Screening films that contain indium by surface energy

I look for a surface energy of 0.955 J/m², within 0.020 J/m², among 12 films that contain indium. The calculations are done with PET-MAD-S 1.6 in UPET, one crystal at a time.

Earlier calculations give me the mean nearest-neighbour distance for each candidate, as follows.

| candidate | crystal structure | film | mean nearest-neighbour distance (Å) |
|---|---|---|---|
| GaIn2SbAs2(010) | Imm2 | 13.1 Å | 2.5558 |
| InP(10-10) | wurtzite | 7.3 Å | 2.4935 |
| Al2GaInSb4(11-20) | R3m | 8.8 Å | 2.6732 |
| Sc2InN3(010) | Immm | 9.1 Å | 2.2229 |
| InAg3(11-20) | P-6m2 | 9.2 Å | 2.8221 |
| InN(001) | rock salt | 7.0 Å | 2.3059 |
| AlIn4As3P2(100) | I-4m2 | 6.3 Å | 2.5309 |
| AgInTe2(110) | I-42d | 7.0 Å | 2.7510 |
| Ga2InAs3(100) | Imm2 | 8.2 Å | 2.4714 |
| AlGaInP3(11-20) | P3m1 | 7.9 Å | 2.3661 |
| GaIn2Sb2As(11-20) | P3m1 | 4.5 Å | 2.6069 |
| In4CuAg(100) | I422 | 6.8 Å | 2.7118 |

Earlier results for films that contain indium show that those with a larger mean nearest-neighbour distance mostly have a lower surface energy. I use this to guide my choice.

Starting with Ga2InAs3(100), I get 0.606 J/m².

The value falls short, so I look for a smaller mean nearest-neighbour distance and pick Sc2InN3(010), at 2.2229 Å. Its result is 1.213 J/m².

From a linear estimate based on the last two results, the target should lie near a mean nearest-neighbour distance of 2.3285 Å. The closest remaining candidate is InN(001) (2.3059 Å). It gives 0.943 J/m².

That is within the tolerance, so this is the crystal I was looking for.